### AlCu (P-1): setting the mean nearest-neighbour distance by means of biaxial strain in the (010) plane

The biaxial strain in the (010) plane is varied until the mean nearest-neighbour distance of AlCu (P-1) equals 2.479 Å to within 0.002 Å. Each run is a calculation with r2SCAN in GPAW. Runs can be carried out at 0, +0.8, +1.6 and +2.4 % only.

An initial calculation at 0 % yields 2.452 Å.

The present value is too low. As stretching a crystal usually moves its atoms apart, the appropriate next setting is +0.8 %. The calculation at this setting gives 2.462 Å.

On a linear estimate from the last two runs, the target lies near +2.16 %. The closest setting available is +2.4 %, and the result there is 2.483 Å.

The target is enclosed by the runs at +0.8 % and +2.4 %. A calculation at +1.6 %, which lies between them, gives 2.472 Å.

The target of 2.479 Å lies between the results for +1.6 % and +2.4 %, which are neighbouring settings, but neither result is within the tolerance. The closer of the two is +2.4 %, with 2.483 Å. Linear interpolation between the two results places the target at about +2.11 %.